## Finding the biaxial strain in the (001) plane that gives ZrHfO4 (P-4m2) a chosen volume per atom

For ZrHfO4 (P-4m2), the biaxial strain in the (001) plane is to be found at which the volume per atom comes to 11.244 Å³ ± 0.020 Å³. Each setting is calculated with PBE in VASP. Within this protocol, a run can be made at each of -2.25, -1.5, -0.75 and 0 %, and at no setting outside this list.

We begin at 0 %, which yields 11.385 Å³. The value so far is too high. Since stretching a crystal usually gives it more volume, the next run moves to −1.5 %, which gives 11.123 Å³. The last two runs, joined by a straight line, point to roughly −0.81 %. The closest setting that can be used is −0.75 %, and it yields 11.252 Å³. This value satisfies the tolerance, so the protocol stops at this point.